### Setting the volume per atom of SiGe2SnO8 (C2) by varying the biaxial strain in the (100) plane

Which biaxial strain in the (100) plane gives SiGe2SnO8 (C2) a volume per atom of 16.0 Å³, within 0.1 Å³? We address this with PBEsol calculations in VASP 6.6.1. Calculations are available only at -3, -1.5, 0, +1.5 and +3 %.

At 0 %, the first calculation yields 15.3 Å³. The current result is too low. It is known that stretching a crystal usually gives it more volume. This points to +3 %, which yields 16.0 Å³. The search is complete after two runs, as this result lies within the tolerance.